Using VASP with PBE, we determined which share of O replaced by S brings the density of LiO (P6_3/mmc) to 1.96 g/cm³, allowing a deviation of 0.01 g/cm³. Runs are available at 0, 25, 50, 75 and 100 % and at no other settings.

The initial setting of 50 % results in 2.03 g/cm³. The value exceeds the target. To establish the direction of change, we ran a second calculation at 25 %, which yields 2.17 g/cm³. This moves away from the target. Going in the opposite direction to 75 % yields 1.99 g/cm³. As the value moved towards the target without reaching it, we went on to 100 %, where the result is 1.96 g/cm³. As this falls within the tolerance, the search stops, having taken four runs in total.

The runs discussed in this section are tabulated below in order of execution.

```
share replaced (%)  density (g/cm³)
50                             2.03
25                             2.17
75                             1.99
100                            1.96
```